The share of Pb replaced by Ag at which the lattice parameter a of PbSe (rock salt) reaches 6.18 Å, within 0.01 Å, is determined from calculations with PBE in GPAW 26.7.0. The set of settings for which runs are possible is limited to 0, 6.25, 12.5 and 25 %.

The first calculation, at 25 %, gives 6.05 Å. With the first run placed at the extreme setting and its value too low, all remaining candidates lay on one side. Of these, 6.25 % was calculated next and yielded 6.16 Å.

A straight line through the last two results reaches the target at about 2.8 %. The nearest available setting, 0 %, gives 6.21 Å. The search was ended without a match. Although 6.18 Å lies between the results of 0 % and 6.25 %, adjacent in the set of available settings, both deviate by more than the tolerance. The nearest value, 6.16 Å, was obtained with 6.25 %, and interpolation places the target at about 3.8 %.

In the following table, every run described above is reported in the order of execution.

| share replaced (%) | a (Å) |
|---|---|
| 25 | 6.05 |
| 6.25 | 6.16 |
| 0 | 6.21 |